One candidate at a time, HSE06 calculations in VASP 6.6.1 give the minimum direct gap of 9 crystals of four elements, until one reaches 1.847 eV within 0.100 eV.

Earlier calculations provide the mean nearest-neighbour distances below for the candidates.

| candidate | structure | mean nearest-neighbour distance (Å) |
|---|---|---|
| Al4Sb2AsP | Cm | 2.4704 |
| CaInAsO | P6_3mc | 2.2915 |
| Al4CN2O | I-42m | 1.9050 |
| InCuSi2O6 | R3 | 1.8276 |
| Ba2BiPO6 | Fm-3m | 2.0282 |
| AlGa2InAs4 | Amm2 | 2.4757 |
| ZnBePbSe3 | P3m1 | 2.4331 |
| In2Ag2TeSe3 | C2 | 2.6487 |
| Zn4CdSe3S2 | I-4m2 | 2.4286 |

The choice is guided by earlier results for crystals of four elements: where the mean nearest-neighbour distance is larger, the minimum direct gap is mostly smaller.

The minimum direct gap of Ba2BiPO6, the first candidate, comes out as 4.529 eV. Since the value exceeds the target, In2Ag2TeSe3 follows, with a larger mean nearest-neighbour distance (2.6487 Å) and a result of 0.960 eV. The last two results, joined by a straight line, point to a mean nearest-neighbour distance of about 2.4945 Å. The nearest candidate left is AlGa2InAs4 (2.4757 Å), which gives 1.214 eV. The result is too low. Next is CaInAsO, whose mean nearest-neighbour distance is smaller (2.2915 Å), giving 1.587 eV. Of the values computed in four runs, the one for CaInAsO (1.587 eV) came closest. By those results and the search rule, the wanted crystal should have a mean nearest-neighbour distance between 2.0282 Å and 2.2915 Å. No untried candidate falls there, so the search ends without a result.